Using LDA in VASP 6.6.1, we look for the pressure that brings the volume per atom of Si2Ge (Imma) to 19.48 Å³, within 0.06 Å³. We're limited here, because the only settings available for a run are 0, 1.5, 3, 4.5 and 6 GPa.

The first run is at 0 GPa, and it comes out at 20.66 Å³.

The value so far is too high, and since pressure lowers the volume per atom, the next setting to try is 1.5 GPa, which gives 20.33 Å³.

From the last two runs, a straight line suggests about 5.4 GPa. So 6 GPa is next, being the nearest we have, and it comes out at 19.47 Å³.

That is close enough, and with three runs made the search is finished.

Putting it all in one place, the table shows the runs from above in the same order as they were carried out.

```
pressure (GPa),volume per atom (Å³)
0,20.66
1.5,20.33
6,19.47
```